Calculations with SevenNet-l3i5 in SevenNet are used to identify, among 11 crystals of three elements, a crystal with a density of 3.67 g/cm³, within 0.20 g/cm³. Candidates are taken one at a time.

Known values of the mean atomic mass for all candidates are given in the table.

| candidate | structure | mean atomic mass (u) |
|---|---|---|
| MnNiTe2 | R-3m | 92.21 |
| AlCuF4 | Cmmm | 27.75 |
| ZrNi4Pd | F-43m | 72.07 |
| Si3Ge2C | P3m1 | 40.25 |
| GaCuO2 | R-3m | 41.32 |
| Nb6CoCu | Pm-3 | 84.99 |
| YZrPt4 | F-43m | 160.08 |
| Al3Cu2Rh | Fmm2 | 51.82 |
| Mn3FeP4 | Pm | 43.07 |
| Al2NiRu | P2_1 | 53.43 |
| Ni5SiAs | P4/mmm | 56.64 |

In selecting candidates, use was made of the observation that crystals of three elements with a higher mean atomic mass mostly have a higher density, according to earlier results.

1. The first calculation, for YZrPt4, yields a density of 14.41 g/cm³.
2. The result lies above the target, so AlCuF4, whose mean atomic mass is lower at 27.75 u, is calculated next. It yields 3.68 g/cm³.

Its value lies within the tolerance, and it is thus the crystal sought.